Here the question is at what biaxial strain in the (0001) plane the in-plane stress of AlGaInP3 (P3m1) comes to -1.886 GPa within 0.300 GPa, and it is answered by PBEsol calculations run in VASP 6.6.1. At -2, -1, +1 and +2 %, and at no other setting, runs could be performed.

At -2 %, the initial value is -3.535 GPa. The value obtained so far is too low. Since more stretching needs more tensile stress, the next run uses -1 %, which gives -1.706 GPa. That is close enough to -1.886 GPa, and the search concludes after two runs. By interpolation, the setting that gives exactly -1.886 GPa is close to -1.10 %.